The aim is to find which of 8 indium-doped crystals that contain oxygen has a substitution energy of 1.08 eV, within 0.20 eV. The substitution energy is calculated with PBEsol in VASP, one candidate at a time. The change in volume per atom of each candidate is known from earlier calculations:

```
candidate   crystal structure                      defect  change in volume (%)
GeSnO4                   Cmmm  In-doped, cell of 24 atoms                 1.489
MgZn5O6                    Cm  In-doped, cell of 36 atoms                 2.365
ZnCdSiO4           I2_12_12_1  In-doped, cell of 28 atoms                 4.700
MgO                 rock salt  In-doped, cell of 32 atoms                 4.652
RbKSn2O3                 R-3m  In-doped, cell of 28 atoms                 0.859
Mg3B2O6                  Pnnm  In-doped, cell of 44 atoms                 2.840
BeTeO4                    I-4  In-doped, cell of 30 atoms                 7.739
Li2Cr3TeO8               R-3m  In-doped, cell of 28 atoms                 3.637
```

Earlier results for indium-doped crystals that contain oxygen show that those with a larger change in volume per atom mostly have a higher substitution energy, which guides the choice. We start with In-doped Li2Cr3TeO8, which gives 1.42 eV. Since the value exceeds the target, In-doped Mg3B2O6 follows, with a smaller change in volume per atom (2.840 %) and a result of 5.25 eV. With In-doped Mg3B2O6, the result moved away from the target despite its change in volume per atom. The change in volume per atom is thus only a partial guide, and the search proceeds. To lower the result, In-doped RbKSn2O3 is chosen for its smaller change in volume per atom of 0.859 %. It gives 1.17 eV. This lies within tolerance, so this crystal is the one sought.